## Setting the volume per atom of Zn7Se3S4 (R3m) by biaxial strain in the (0001) plane

Target: a volume per atom of 21.94 Å³ for Zn7Se3S4 (R3m), within 0.04 Å³. Setting: biaxial strain in the (0001) plane. Method: MACE-MPA-0 in MACE 0.3.16. For this, the options are -0.8, 0, +0.8 and +1.6 %, with nothing outside that list.

The first run, at 0 %, gives 21.69 Å³. The value so far is too low. Since stretching a crystal usually gives it more volume, the next run uses +1.6 %, which gives 22.19 Å³. A linear estimate from the last two runs points to about +0.80 %. The closest setting we can use is +0.8 %, and it gives 21.94 Å³. That is within tolerance of the target, so the search stops here after three runs.